Among 17 crystals of four elements, one was sought with a Young's modulus of 59.97 GPa, within 10.00 GPa. The PBE calculations, run in the unnamed plane-wave code, took one candidate at a time. Earlier calculations had already given the mean nearest-neighbour distance of each candidate, as listed below.

\begin{tabular}{lr}
\hline
candidate & mean nearest-neighbour distance (Å) \\
\hline
YScGaN3 (C2/c) & 2.1938 \\
ZrHfTi2S8 (P2) & 2.3930 \\
Al4In2As5P (Cm) & 2.4696 \\
Na2LiBi3S6 (C2/m) & 2.8405 \\
Sc3Ga2InN6 (R3) & 2.0328 \\
Sr2ZrRuO6 (P4/mmm) & 2.1742 \\
Mg2ZrSiO6 (R3) & 1.8945 \\
Lu3ScAu4Sn4 (P-43m) & 2.8536 \\
La2ScAlO6 (R3) & 2.0709 \\
MgZn2Si3N6 (P31m) & 1.7906 \\
MnAlCoSi (F-43m) & 2.4412 \\
LuNbGe2O8 (I-4m2) & 1.8333 \\
AlGa3In4O12 (R3) & 1.9862 \\
MgZr4ZnO10 (Amm2) & 2.0344 \\
Cs4PtRhF12 (P-3m1) & 2.2339 \\
K2TaVO6 (P4/mmm) & 2.0960 \\
Mg3ZnHg2S6 (P3m1) & 2.4644 \\
\hline
\end{tabular}

For crystals of four elements, earlier results suggested that a larger mean nearest-neighbour distance usually meant a lower Young's modulus, so the search followed that lead.

The first candidate was MgZr4ZnO10, with a Young's modulus of 142.07 GPa.

Since the value was above the target, ZrHfTi2S8 was tried next, with a larger mean nearest-neighbour distance of 2.3930 Å. The result was 95.46 GPa.

That was too high, so the next candidate had a larger mean nearest-neighbour distance: Al4In2As5P, with 2.4696 Å. It gave 89.83 GPa.

The value was too high, pointing to a larger mean nearest-neighbour distance. The next candidate, Na2LiBi3S6 with 2.8405 Å, gave 58.08 GPa.

With that result, the search had found its crystal after four runs.